A prescribed density for In2NiAgAu (P3m1) and the share of Ni replaced by Cu required to reach it

For In2NiAgAu (P3m1), the share of Ni replaced by Cu is sought at which the density amounts to 10.26 g/cm³, with a tolerance of 0.01 g/cm³. Calculations with r2SCAN in GPAW serve to find it. The settings open to calculation are restricted to 0, 33.3, 66.7 and 100 %.

The search is begun at 100 %, where 10.14 g/cm³ is obtained. A value that is too low was obtained in the first run, which used the end point of the range of settings. The remaining settings all lie on one side of it, and 66.7 % is taken next. It gives 10.19 g/cm³. If the last two runs are joined by a straight line, the target is reached at about 20 %. The nearest setting that can be used is 33.3 %, where the value is 10.26 g/cm³. The deviation from the target of 10.26 g/cm³ is within the tolerance, so the search stops here, after three runs in all.